# Finding the strain along [0001] under uniaxial stress that gives Cd4TeSeS2 (P3m1) a target volume per atom

Target: a volume per atom of 27.258 Å³ for Cd4TeSeS2 (P3m1), to within 0.010 Å³, by varying the strain along [0001] under uniaxial stress. Calculations were done with LDA in CP2K. Only -3, -2, -1 and 0 % can be used as settings for the runs.

Starting at 0 %, we obtain 27.350 Å³.

Because stretching a crystal usually gives it more volume, a result that is too high calls for a move towards -1 %. That run gives 27.255 Å³.

That is within the tolerance of the target, so the search stops here.

Between the runs, an exact 27.258 Å³ corresponds to roughly -0.97 %.